An ionisation energy of 5.14 eV, within 0.05 eV, is the target for a search among 10 sheets that contain indium. The calculations use r2SCAN+D3(BJ) in GPAW 26.7.0, one candidate after another.

The table gives the mean nearest-neighbour distance of the candidates, known from earlier calculations.

```json
[
  {"candidate": "GaInSeS", "form": "2 layers", "mean nearest-neighbour distance (Å)": 2.49},
  {"candidate": "In2TeSe", "form": "single layer", "mean nearest-neighbour distance (Å)": 2.74},
  {"candidate": "InS", "form": "2 layers", "mean nearest-neighbour distance (Å)": 2.52},
  {"candidate": "InTe", "form": "3 layers", "mean nearest-neighbour distance (Å)": 2.81},
  {"candidate": "InSe", "form": "3 layers", "mean nearest-neighbour distance (Å)": 2.66},
  {"candidate": "Ga5InTe6", "form": "2 layers", "mean nearest-neighbour distance (Å)": 2.57},
  {"candidate": "In2Se3", "form": "single layer", "mean nearest-neighbour distance (Å)": 2.70},
  {"candidate": "In2SeS", "form": "single layer", "mean nearest-neighbour distance (Å)": 2.58},
  {"candidate": "GaInS2", "form": "2 layers", "mean nearest-neighbour distance (Å)": 2.43},
  {"candidate": "In2Te5", "form": "single layer", "mean nearest-neighbour distance (Å)": 2.81}
]
```

Earlier results for sheets that contain indium show that those with a larger mean nearest-neighbour distance mostly have a lower ionisation energy. This guides the choice among the candidates. For the first candidate, GaInSeS, the ionisation energy comes out as 6.02 eV. Since the value lies above the target, In2Se3 is chosen next for its larger mean nearest-neighbour distance of 2.70 Å. It yields 6.51 eV. For In2Se3, the result moved the wrong way. The mean nearest-neighbour distance is therefore not the only guide. To lower the result, a crystal with a larger mean nearest-neighbour distance is taken: InTe (2.81 Å). Its result is 5.12 eV. This is the crystal that was looked for, and the search stops here.